At which biaxial strain in the (0001) plane does the mean nearest-neighbour distance of Al5As4P (R3m) reach 2.4651 Å within 0.0008 Å? Determined by calculations with PBE in VASP. Runs are possible only at 0, +1, +2 and +3 %.

Starting at 0 %, the result is 2.4497 Å. As stretching a crystal usually moves its atoms apart, a value that is too low points to +1 %. That run gives 2.4601 Å. Still short of the target after a step the right way. At +2 %, further on, the result is 2.4629 Å. A straight line through the last two runs reaches the target at about +2.8 %. The nearest available setting, +3 %, gives 2.4648 Å. The search is complete after four runs, as this result lies within tolerance.